### Screening films with (110) faces that contain selenium for a target ionisation energy

Here is how I searched 10 films with (110) faces that contain selenium for an ionisation energy of 6.15 eV, within 0.05 eV. The runs used LDA in VASP, one candidate at a time.

From earlier calculations, the candidates have the following mean nearest-neighbour distances.

```
candidate	crystal structure	film	mean nearest-neighbour distance (Å)
BeSe(110)	zinc blende	9.0 Å	2.1663
SnSeS(110)	I4_1md	10.6 Å	2.5597
PbSe(110)	rock salt	13.1 Å	2.8556
Pb5SeS4(110)	I4/mmm	11.8 Å	2.7674
Sb4Te5Se(110)	C2/m	14.2 Å	2.8516
ZnSe(110)	zinc blende	7.9 Å	2.3700
Cd2Pb5Se7(110)	–	15 Å, Cd at the surface	2.8535
Cd2SeS(110)	P4/mmm	5.5 Å	2.6358
SnPbSe2(110)	–	9 Å, Sn at the surface	2.8067
GaCuSe2(110)	I-42d	5.9 Å	2.3366
```

For films with (110) faces that contain selenium, earlier results show a clear trend. A larger mean nearest-neighbour distance usually means a lower ionisation energy. So I picked candidates with that in mind.

I started with GaCuSe2(110), which gave 5.50 eV. The value was too low, so the next candidate needed a smaller mean nearest-neighbour distance. BeSe(110) has 2.1663 Å. Its result was 6.12 eV. That matches 6.15 eV within the tolerance. This is the one. It took two runs.